# Finding the biaxial strain in the (001) plane at which MgW (Cmmm) reaches a target density

The task is to tune the biaxial strain in the (001) plane for MgW (Cmmm) until its density is 9.828 g/cm³, give or take 0.020 g/cm³. Each run is a PBE calculation in CP2K. The setting is limited to a fixed set. It can take -1.5, -0.75, 0, +0.75 and +1.5 %, and nothing in between.

At 0 %, the first run gives 10.060 g/cm³.

We try +1.5 % next, because the value is too high and stretching a crystal usually lowers its density. The run gives 9.832 g/cm³. This is within the tolerance. The search ends after two runs.